Calculations at the PBEsol level in SIESTA 5.4.2 are used here to find at which pressure the change in volume per atom of CsReO4 (I4_1/amd) equals -16.66 %, within 0.50 %. The available settings are 2, 4, 6 and 8 GPa, and runs at settings in between are not possible.

The first run, at 2 GPa, gives -7.10 %. Starting from an end setting gave a result that is too high. The search therefore proceeds in the one direction left open, to 4 GPa, where the result is -11.69 %. The linear estimate through the last two points is about 6.2 GPa. At 6 GPa, the nearest setting available, the result is -15.07 %. Next comes 8 GPa, further along the same direction, because the last step was too small. The result is -17.76 %. No available setting gives a result within the tolerance. The target -16.66 % falls between the results for 6 GPa and 8 GPa, two neighbours, and 8 GPa comes closest at -17.76 %. Interpolating in a straight line gives about 7.2 GPa.